Target mean nearest-neighbour distance for Cd5Se2S3 (R3m): a search over strain along [0001] under uniaxial stress

The aim is to find the strain along [0001] under uniaxial stress at which Cd5Se2S3 (R3m) has a mean nearest-neighbour distance of 2.5518 Å, to within 0.0010 Å. I use Stillinger-Weber in LAMMPS. I can run calculations only at the following settings: -0.75, 0, +0.75 and +1.5 %.

I start at 0 % and obtain 2.5465 Å. My current result is too low, and stretching a crystal usually moves its atoms apart. I therefore chose +0.75 % and obtained 2.5524 Å. It matches the target of 2.5518 Å within the tolerance. Search complete. Between the runs, an interpolation puts the exact value of 2.5518 Å at about +0.674 %.